## Matching a target effective hole mass within crystals of space group Amm2

Which of 12 crystals of space group Amm2 has an effective hole mass of 0.23 mₑ, within 0.05 mₑ? I calculate the effective hole mass one candidate at a time with PBEsol in VASP 6.6.1.

Earlier calculations give the minimum direct gap of each candidate:

| candidate | minimum direct gap (eV) |
|---|---|
| Mg3CdS4 | 2.465 |
| KSnI2Br | 0.387 |
| ScTaPb2O6 | 2.735 |
| Al3BAs4 | 0.396 |
| Al3InP4 | 1.377 |
| Sr2ZrPbO6 | 1.317 |
| In2IBr | 0.876 |
| TiSnPb2O6 | 2.203 |
| TiSnO3 | 1.856 |
| CaZnCd2O4 | 0.521 |
| Li4CrMoO8 | 2.857 |
| GeSnO3 | 2.535 |

For crystals of space group Amm2, earlier results show minimum direct gap and effective hole mass mostly rising together: a larger minimum direct gap usually means a larger effective hole mass. I pick candidates accordingly.

I start with Al3InP4, which gives 0.30 mₑ. Too high. I pick Sr2ZrPbO6, with a smaller minimum direct gap of 1.317 eV, and get 1.08 mₑ. Contrary to the rule of thumb, the result for Sr2ZrPbO6 drifted away from the target. The minimum direct gap is not the only factor. Since the result exceeds the target, the next candidate should have a smaller minimum direct gap. Al3BAs4 is chosen (0.396 eV), and 0.18 mₑ is obtained. This crystal fits the requirement. Search complete.